# Selecting from crystals of four elements by band gap

We seek, among 13 crystals of four elements, a crystal with a band gap of 2.91 eV. A deviation of 0.10 eV is accepted. Each candidate is calculated separately with r2SCAN, using VASP. Each candidate's formation energy is available from earlier calculations. These values appear in the table that follows.

| candidate | structure | formation energy (eV/atom) |
|---|---|---|
| Mg2TiSiO6 | R3 | -3.1201 |
| Si3GeSn2P8 | Pm | 0.1071 |
| Al3Ga2InAs6 | P31m | -0.5205 |
| LaTiTeO2 | P4/mmm | -2.0609 |
| SiGeSn2O8 | I-4m2 | -2.0227 |
| GaIn2B3Sb6 | P3m1 | 0.3223 |
| Si3Ge3SnC | R3m | 0.2876 |
| Sr2TlAsI2 | P-6m2 | -1.3704 |
| Zn5CdW2N8 | P1 | -0.3774 |
| Hf2TaW2C5 | C2/m | -0.5824 |
| Al2InSbP2 | Imm2 | -0.4500 |
| NaZr2AlO6 | Pmm2 | -3.1075 |
| MgCdSn8Se10 | P3m1 | -0.3993 |

Earlier results for crystals of four elements show a pattern. Those with a higher formation energy mostly have a smaller band gap. This guides the choice of candidates.

The starting candidate is Zn5CdW2N8. The value obtained is 2.63 eV.

This is too low. The next candidate should have a lower formation energy. We take Al3Ga2InAs6, with a formation energy of -0.5205 eV/atom. It gives 1.26 eV.

Contrary to the guide, Al3Ga2InAs6 took us further from the target. Evidently the formation energy does not decide everything. We go on. Since the value is too low, we choose SiGeSn2O8, with a lower formation energy of -2.0227 eV/atom. The calculation gives 2.47 eV.

The value is too low. A lower formation energy is called for, so LaTiTeO2 comes next (-2.0609 eV/atom). The result is 0.00 eV.

Against expectation, LaTiTeO2 moved away from the target. The formation energy is a useful guide, but not a complete one. We proceed. Since the value is too low, a candidate with a lower formation energy is chosen, namely Mg2TiSiO6 (-3.1201 eV/atom). The calculation gives 3.91 eV.

On a linear estimate, the target corresponds to a formation energy of about -2.8492 eV/atom. The nearest remaining candidate is NaZr2AlO6, with a formation energy of -3.1075 eV/atom. It yields 2.90 eV.

This is the crystal we were looking for.